Here there are 14 crystals of three elements, and the goal is the one whose volume per atom comes to 8.6 Å³, within 0.8 Å³. Each candidate is calculated separately with LDA, using CP2K 2026.2. Here is the mean atomic mass for each candidate, known before we start:

| candidate | mean atomic mass (u) |
|---|---|
| Al3Sb2As (Imm2) | 66.56 |
| Ca2TeSe (P4/mmm) | 71.68 |
| Cd2TeSe (Pmn2_1) | 107.85 |
| CrBO3 (R-3c) | 22.16 |
| Mg2CdH6 (Fm-3m) | 18.56 |
| CsBiF4 (R-3m) | 69.65 |
| Sc2Ge2O5 (P-3m1) | 35.02 |
| MgZnTe2 (P3m1) | 86.22 |
| Zr2SiGe (Pmn2_1) | 70.79 |
| AlB2P3 (Fmm2) | 23.59 |
| Zr2N2O (I4/mmm) | 45.29 |
| ZrSnO3 (P4mm) | 51.59 |
| GaB3P4 (P-43m) | 28.26 |
| AlCu3Ag4 (Pmm2) | 81.14 |

Among earlier results for crystals of three elements, those with a higher mean atomic mass mostly have a larger volume per atom, so that is what guides the choice here. Beginning with Ca2TeSe, we get a volume per atom of 27.5 Å³. The result is too high, so a crystal with a lower mean atomic mass comes next: CrBO3, with a mean atomic mass of 22.16 u. It gives 8.3 Å³. With that result, close to 8.6 Å³, this crystal is the one the search was looking for.